Which of the crystals of three elements comes closest to the wanted minimum direct gap

We want to find, among 13 crystals of three elements, one whose minimum direct gap is 9.1 eV to within 0.3 eV. Each candidate is calculated in turn with HSE06@PBE in GPAW. Structure relaxation was done separately with PBEsol before the calculations shown here.

Below, each candidate is shown with its mean atomic mass, known beforehand.

<table>
<tr><th>candidate</th><th>structure</th><th>mean atomic mass (u)</th></tr>
<tr><td>CsYF4</td><td>R-3m</td><td>50</td></tr>
<tr><td>NaHF2</td><td>I4/mcm</td><td>15</td></tr>
<tr><td>ZnGeO3</td><td>R-3c</td><td>37</td></tr>
<tr><td>Al5Ga3N8</td><td>Cm</td><td>29</td></tr>
<tr><td>SiBi12O20</td><td>I23</td><td>87</td></tr>
<tr><td>RbNaO</td><td>P4/nmm</td><td>41</td></tr>
<tr><td>Al3Sb2P</td><td>I-4m2</td><td>59</td></tr>
<tr><td>HfSi3O8</td><td>Fmm2</td><td>33</td></tr>
<tr><td>MgSiO3</td><td>Cm</td><td>20</td></tr>
<tr><td>CdPb4S5</td><td>P-6m2</td><td>110</td></tr>
<tr><td>Cs2PbO3</td><td>Cmcm</td><td>87</td></tr>
<tr><td>Zr2SN2</td><td>P-3m1</td><td>49</td></tr>
<tr><td>MgGeN2</td><td>Pna2_1</td><td>31</td></tr>
</table>

To pick candidates, we rely on what earlier results for crystals of three elements show: those with a higher mean atomic mass mostly have a smaller minimum direct gap.

Starting with ZnGeO3, the minimum direct gap is 3.4 eV. Because the result is too low, we choose MgSiO3 next, whose mean atomic mass of 20 u is lower. Its value is 3.6 eV. Below target. The next choice is NaHF2, with a lower mean atomic mass of 15 u. Its result is 9.2 eV. That matches the target of 9.1 eV closely enough, and this crystal is the one the search was after.